Which pressure gives the target change in volume per atom for CaS (rock salt)

The target was a change in volume per atom of −2.769 % for CaS (rock salt), with a tolerance of 0.200 %, and the setting to find was the pressure. All runs used LDA in CP2K. I was limited to runs at 1, 2, 3 and 4 GPa, so no intermediate settings were tried.

Starting at 3 GPa, I got −4.056 %. This was too low. With only one result I could not tell which way to move, so the second run was at 4 GPa, giving −5.244 %.

Drawing a straight line through the last two results put the target at roughly 1.9 GPa, so I ran the closest available setting, 2 GPa. It gave −2.793 %. With that run inside the tolerance, the search was complete after three runs.

The runs described above, in the order they were made, were as follows:

| pressure (GPa) | change in volume (%) |
|---|---|
| 3 | −4.056 |
| 4 | −5.244 |
| 2 | −2.793 |